Which of the 15 crystals of space group I-4m2 has a density of 5.890 g/cm³? A result within 0.200 g/cm³ is accepted, and the density is obtained for each candidate separately from PET-OMAD-S calculations in UPET 0.3.1.

The mean atomic mass of each candidate is already known and is listed below.

```
candidate,mean atomic mass (u)
K3NaCu4Mo4N8,45
GeBi2Te2S2,116
SnBi2Te4,150
GaGeSbSe4,83
Al3Ga2P5,38
In2GeS4,62
Si2Ge,43
InSb,118
GaIn2Sb2P,96
CdHg2S3,102
Be2CdS3,38
LaPdRuSn2,117
ScSiGe,49
ScGeSbTe4,107
Al3BiAs2,73
```

The selection is guided by earlier results for crystals of space group I-4m2, in which a higher mean atomic mass mostly accompanies a higher density.

A first calculation is made for GeBi2Te2S2, giving 6.627 g/cm³. This is too high, so a crystal with a lower mean atomic mass is taken next: CdHg2S3, whose mean atomic mass is 102 u. It gives 6.719 g/cm³. The outcome for CdHg2S3 moves away from the target, so the mean atomic mass is seen to be an imperfect guide. The search is continued with the remaining candidates. A value above the target calls for a crystal with a lower mean atomic mass. The choice falls on GaGeSbSe4 (83 u), which yields 5.795 g/cm³. This crystal is therefore the one sought, and the search is ended.